This search looks for the pressure that gives AlGa3In2P6 (Cm) a lattice parameter b of 3.6000 Å, within 0.0070 Å. All runs use r2SCAN in VASP. Runs can only be done at the following settings: 0, 3, 6 and 9 GPa.

Our first run is at 0 GPa, with a result of 3.6517 Å. We know that pressure usually shortens the lattice parameters. With the current value too high, that points toward 6 GPa, which comes out at 3.5505 Å. A straight line through the last two runs reaches the target at about 3.1 GPa. The nearest available setting is 3 GPa, which gives 3.5970 Å. This is close enough to the target of 3.6000 Å, which ends the search after three runs.